To find which of 15 crystals that contain nitrogen reaches an elastic constant C11 of 283.88 GPa within 20.00 GPa, the elastic constant C11 is calculated for one candidate after another with MACE-MPA-0 in MACE 0.3.16. The table lists the formation energy of every candidate, taken from earlier calculations.

```
candidate     structure  formation energy (eV/atom)
Ta3Nb5N8           P3m1                       -1.09
Zn3N2            I4/mmm                        0.23
Ge3Sn3P2N6          P-6                        0.19
HfTi3N4           Pm-3m                       -1.77
Zr2Hf3N5           R-3m                       -1.80
AlGa2SbAs2N2       P3m1                       -0.13
V3Al3N8             P-6                       -0.91
NbCrN2           P4/mmm                       -0.65
YTlGe2N4            I-4                       -0.27
TaW5N6             P3m1                       -0.25
Nb2VCN2           P-6m2                       -0.65
LuY2N3            P-3m1                       -1.80
Hf3TiCN3           I4mm                       -1.65
Al4InN5            R-3m                       -0.88
Cs2INO8           I-4m2                       -0.69
```

Trend from earlier results, limited to crystals that contain nitrogen: higher formation energy, mostly lower elastic constant C11. Candidates are picked accordingly.

Run 1 is AlGa2SbAs2N2. Its elastic constant C11 is 87.76 GPa.

Too low. The next choice is Al4InN5, whose formation energy is lower at -0.88 eV/atom. It yields 447.83 GPa.

Too high. The next choice is TaW5N6, whose formation energy is higher at -0.25 eV/atom. It yields 295.56 GPa.

It matches the target of 283.88 GPa. Search complete after three runs.